For ZrN (rock salt), we seek the biaxial strain in the (001) plane giving a mean nearest-neighbour distance of 2.28 Å, with a tolerance of 0.01 Å, from PBEsol calculations carried out in VASP. Calculations are available only at -2.25, -1.5, -0.75 and 0 %.

The calculation at -2.25 %, the starting point, gives 2.23 Å. The value so far is too low. Since stretching a crystal usually moves its atoms apart, the next run used -1.5 %, which gave 2.24 Å. We continue in the same direction to -0.75 %, since the previous step did not go far enough. This gives 2.26 Å. A straight line through the two most recent points meets the target near 0.00 %. The run at 0 %, the nearest possible setting, yields 2.28 Å. The result meets the target of 2.28 Å within the tolerance, ending the search after four runs.

In order of execution, the runs are as follows.

| strain (%) | mean nearest-neighbour distance (Å) |
|---|---|
| -2.25 | 2.23 |
| -1.5 | 2.24 |
| -0.75 | 2.26 |
| 0 | 2.28 |